The task: find the biaxial strain in the (001) plane at which ZnO2 (Pa-3) has a volume per atom of 9.72 Å³, to within 0.02 Å³. Each run is an AM05 calculation in SIESTA. Only the settings 0, +1, +2 and +3 % are available for runs.

We start at 0 % and get 9.68 Å³. The value is too low. Since stretching a crystal usually gives it more volume, the next setting to try is +1 %, which gives 9.79 Å³. The target of 9.72 Å³ lies between the results for 0 % and +1 %, yet both miss the tolerance. We therefore report 0 %, the closer one, with 9.68 Å³. Drawing a line between the two results, we would reach the target near +0.4 %.